The question is which pressure brings the density of YAlIn2N4 (I4/mmm) to 6.89 g/cm³, within 0.01 g/cm³. Calculations with MACE-MPA-0+D3(BJ) in MACE 0.3.16 answer it. The available settings are 0, 2, 4 and 8 GPa. No others can be run.

First setting: 4 GPa. Result: 6.97 g/cm³. So far the result is too high. Since pressure raises the density, the next setting is 0 GPa. It gave 6.83 g/cm³. Fitting a straight line to the last two points puts the target at about 1.7 GPa. The run at 2 GPa, the nearest option, gives 6.90 g/cm³. This is close enough to 6.89 g/cm³. The search is complete.